To find a maximum gap near the Fermi level of 2.074 eV, within 0.200 eV, among 15 point defects in crystals that contain oxygen, we calculate the maximum gap near the Fermi level of single candidates in turn, with vdW-DF3-opt1 in Quantum ESPRESSO 7.5. Earlier calculations have already provided the distance to the site's neighbours for all candidates. They are collected in the following table.

```
candidate  crystal structure                      defect  mean distance to neighbours (Å)
HfO2                P4_2/nmc  Te-doped, cell of 48 atoms                            2.167
In2O3                   R-3c  Bi-doped, cell of 40 atoms                            2.332
MgO                rock salt   Y-doped, cell of 54 atoms                            2.209
BaMoO4                I4_1/a   W-doped, cell of 24 atoms                            1.789
TiO2                P4_2/mnm   Y-doped, cell of 24 atoms                            2.198
GaInO3              P6_3/mmc                      25% Pb                            2.310
PbO                   P4/nmm  Ge-doped, cell of 32 atoms                            2.067
InGaZnO4                 R3m  Se-doped, cell of 28 atoms                            2.168
Bi2S2O                P4/nmm                     12.5% P                            2.594
ZrSiO4              I4_1/amd  Hf-doped, cell of 48 atoms                            2.190
GeO2                P4_12_12  Nb-doped, cell of 24 atoms                            1.862
CaMoO4                I4_1/a  Se-doped, cell of 24 atoms                            2.281
SrTiO3      cubic perovskite  Ge-doped, cell of 40 atoms                            1.906
Bi2SeO2               I4/mmm  In-doped, cell of 25 atoms                            2.250
ZnGa2O4               spinel  Bi-doped, cell of 28 atoms                            2.203
```

We let earlier results for point defects in crystals that contain oxygen guide the choice. In those, a larger distance to the site's neighbours mostly came with a smaller maximum gap near the Fermi level.

The first candidate is Bi-doped ZnGa2O4, and its maximum gap near the Fermi level comes out as 1.509 eV.

Too low, then, and so the next candidate should have a smaller distance to the site's neighbours. We take Te-doped HfO2 (2.167 Å) and find 3.556 eV.

Since we are above the target, we choose a crystal with a larger distance to the site's neighbours. Y-doped TiO2, at 2.198 Å, gives 2.047 eV.

This is the crystal we were looking for, and the search ends here after three runs.